We look for the share of Y replaced by Pb at which YS (rock salt) has a Grüneisen parameter of 2.01. A result within 0.02 of this counts as a match. All runs use PBEsol in Quantum ESPRESSO. To answer this, we work with a short list of settings: 0, 25, 50, 75 and 100 %. No other settings can be used for the runs.

We begin at 100 %. This first run gives 2.31. With 50 %, the next run gives 2.06. We chose this setting because the first run, made at one end of the range, gave a value that was too high, which leaves only the settings on one side. That step helped, but the target is still ahead. We continue in the same direction to 25 %, which gives 2.02. We have reached 2.01 within the tolerance, and the search ends here.